Which of 13 elemental crystals has a longitudinal speed of sound of 18.1 km/s, within 0.6 km/s? We calculated the longitudinal speed of sound with Tersoff in LAMMPS, one candidate at a time.

Values of the volume per atom from earlier calculations are collected for all candidates in the following table.

```json
[
  {"candidate": "Si (I4/mmm)", "volume per atom (Å³)": 21.29},
  {"candidate": "C (diamond)", "volume per atom (Å³)": 5.67},
  {"candidate": "Si (Cmcm)", "volume per atom (Å³)": 21.98},
  {"candidate": "Si (R-3)", "volume per atom (Å³)": 18.19},
  {"candidate": "C (R-3)", "volume per atom (Å³)": 5.60},
  {"candidate": "Ge (I4/mmm)", "volume per atom (Å³)": 24.16},
  {"candidate": "C (P6_3/mmc)", "volume per atom (Å³)": 5.67},
  {"candidate": "C (P4_32_12)", "volume per atom (Å³)": 5.75},
  {"candidate": "Ge (P6_3/mmc)", "volume per atom (Å³)": 22.63},
  {"candidate": "Ge (Ia-3)", "volume per atom (Å³)": 20.98},
  {"candidate": "Si (Ia-3)", "volume per atom (Å³)": 18.33},
  {"candidate": "Ge (P4_32_12)", "volume per atom (Å³)": 21.78},
  {"candidate": "Ge (diamond)", "volume per atom (Å³)": 22.63}
]
```

Earlier results for elemental crystals show that those with a larger volume per atom mostly have a lower longitudinal speed of sound. This trend was used to guide the choice among the candidates. For Si (Ia-3), the first candidate, the calculation yields 7.7 km/s. The value lies below the target. The next candidate, C (diamond), has a smaller volume per atom of 5.67 Å³ and gives 18.5 km/s. This crystal thus satisfies the target of 18.1 km/s within the tolerance and is the one sought.